Among 12 crystals that contain potassium, we seek one with a minimum direct gap of 1.121 eV, allowing a deviation of 0.100 eV. Each candidate is calculated separately with LDA, using VASP 6.6.1. Structural relaxation was done in a separate, earlier step with PBE, and the values here were computed on the resulting structures. The table below gives the mean atomic mass of each candidate, which was already known before the search began.

| candidate | structure | mean atomic mass (u) |
|---|---|---|
| KAu2Br3 | Cmcm | 112 |
| K2TaSbO6 | P4/mmm | 48 |
| KInTe2 | I4/mcm | 102 |
| CsKSnCl6 | F-43m | 56 |
| KIn2AgS4 | I-4 | 63 |
| KIn2AgTe4 | I-4 | 111 |
| KAlMo2O8 | P-3m1 | 32 |
| KIn2AgSe4 | I-4 | 87 |
| RbK3F4 | Cmmm | 35 |
| KNaH2S2 | Pm | 21 |
| KBiTe2 | R-3m | 126 |
| K3Cd2Cl7 | I4/mmm | 49 |

Since earlier results for crystals that contain potassium show that those with a higher mean atomic mass mostly have a smaller minimum direct gap, the mean atomic mass served as a guide in choosing the next candidate. The first candidate is KAu2Br3, which gives 2.347 eV. Since the value lies above the target, the search moves to a higher mean atomic mass and takes KBiTe2 (126 u), which yields 1.101 eV. With this the search ended, since this crystal meets the target of 1.121 eV, after two runs in total.